We search 9 crystals that contain sulfur for a band gap of 4.1 eV, within 0.1 eV, calculating one candidate at a time with r2SCAN0 in VASP 6.6.1. All structures were taken after a relaxation with PBEsol.

The table below gives the known mean atomic mass of every candidate.

\begin{tabular}{lr}
\hline
candidate & mean atomic mass (u) \\
\hline
Zn4SeS3 (Amm2) & 54.6 \\
MgPbS2 (R-3m) & 73.9 \\
GeSeS (Pc) & 61.2 \\
Zn2TeS (P3m1) & 72.6 \\
ZnHgS2 (P-4m2) & 82.5 \\
ZnS (zinc blende) & 48.7 \\
MgCdS2 (P3m1) & 50.2 \\
Mg2HgTe2S (P3m1) & 89.4 \\
Al2AgAuS4 (P222\_1) & 60.9 \\
\hline
\end{tabular}

The choice of candidate follows a pattern seen earlier for crystals that contain sulfur. Where the mean atomic mass is higher, the band gap is mostly smaller.

Starting with MgPbS2, we obtain a band gap of 2.2 eV. To raise the result, we choose ZnS, whose mean atomic mass of 48.7 u is lower. The calculation gives 4.5 eV. Based on a straight line through the last two values, the target lies at a mean atomic mass of approximately 53.1 u. The closest candidate not yet calculated is Zn4SeS3, at 54.6 u, and its result is 4.0 eV. This crystal is therefore the one sought, and the search ends after three runs.